CaF2 (fluorite): finding the pressure that gives the wanted linear thermal expansion coefficient at 300 K

Here we look for a pressure that brings the linear thermal expansion coefficient at 300 K of CaF2 (fluorite) to 10.7 ×10⁻⁶/K. The tolerance is 0.6 ×10⁻⁶/K. The runs use PBEsol in Quantum ESPRESSO. Keep the available settings in mind. They are 0, 4, 8 and 16 GPa, and nothing in between.

Our first setting is 0 GPa. It gives 19.0 ×10⁻⁶/K.

Since the first setting was at the end of the list and gave a value that is too high, the remaining settings all lie on one side. We take 8 GPa. The result is 12.2 ×10⁻⁶/K.

Good direction, but we need more. At 16 GPa the result is 9.0 ×10⁻⁶/K.

The settings 8 GPa and 16 GPa are neighbours, and the target of 10.7 ×10⁻⁶/K lies between their results. Neither result is within the tolerance, though. The closest is 8 GPa, with 12.2 ×10⁻⁶/K. A straight line between the two results reaches the target at about 11.8 GPa.

For reference, the table collects every run described so far. They appear in the order they were made.

| pressure (GPa) | linear thermal expansion at 300 K (×10⁻⁶/K) |
|---|---|
| 0 | 19.0 |
| 8 | 12.2 |
| 16 | 9.0 |